# Which biaxial strain in the (0001) plane brings InMo6S8 (R-3) to the wanted volume per atom

I searched for the biaxial strain in the (0001) plane at which the volume per atom of InMo6S8 (R-3) is 18.31 Å³, give or take 0.03 Å³, using PET-OMat-S in UPET. Keep in mind that the calculations can only be done at -2.25, -1.5, -0.75 and 0 %.

The run at 0 % came first, with 18.90 Å³.
With the current value too high, and given that stretching a crystal usually gives it more volume, the sensible next step was -0.75 %. It produced 18.70 Å³.
From a linear estimate through the last two runs, the target should be at about -2.21 %. At -2.25 %, the nearest available setting, the result was 18.31 Å³.
That was close enough, so the search ended after three runs.